Here 9 crystals of space group I4/mmm are searched for a maximum zone-centre phonon frequency without LO shift of 437.7 cm⁻¹, within 20.0 cm⁻¹, with one candidate at a time calculated by AM05 in VASP.

Values of the volume per atom for all candidates are available from earlier calculations and appear below.

```json
[
  {"candidate": "NbNi2Si2", "volume per atom (Å³)": 12.64},
  {"candidate": "Ca2SiO4", "volume per atom (Å³)": 10.57},
  {"candidate": "Sr2SiO4", "volume per atom (Å³)": 11.99},
  {"candidate": "Bi2SeO2", "volume per atom (Å³)": 18.28},
  {"candidate": "InAu2", "volume per atom (Å³)": 18.69},
  {"candidate": "ThNi2Ge2", "volume per atom (Å³)": 16.42},
  {"candidate": "WSi2", "volume per atom (Å³)": 13.28},
  {"candidate": "K2MgH4", "volume per atom (Å³)": 15.72},
  {"candidate": "TaNi2Si2", "volume per atom (Å³)": 12.53}
]
```

Earlier results for crystals of space group I4/mmm show that those with a larger volume per atom mostly have a lower maximum zone-centre phonon frequency without LO shift, which guides the choice among these candidates. Calculated first, TaNi2Si2 gives 568.2 cm⁻¹. Too high a result calls for a larger volume per atom, and WSi2, with 13.28 Å³, gives 457.0 cm⁻¹. The crystal thus meets the target within the tolerance, and the search ended.